For Zr2N (rutile), the strain along [001] under uniaxial stress is sought at which the volume per atom equals 15.820 Å³ within a tolerance of 0.020 Å³. The calculations are done with PET-OMAD-S in UPET 0.3.1. The settings for which runs can be made are limited to 0, +1.2, +2.4 and +3.6 %. Values between or beyond these cannot be calculated.

At 0 %, the first calculation yields 15.668 Å³.

The current value is too low. It is known that stretching a crystal usually gives it more volume, so the search continues with +2.4 %, which yields 15.852 Å³.

The runs at 0 % and +2.4 % lie on either side of the target. The next run, at +1.2 %, gives 15.761 Å³.

No available setting meets the target of 15.820 Å³. The neighbouring settings +1.2 % and +2.4 % bracket it, yet both results fall outside the tolerance. The nearest is +2.4 %, at 15.852 Å³, and linear interpolation between the two places the target at about +2.0 %.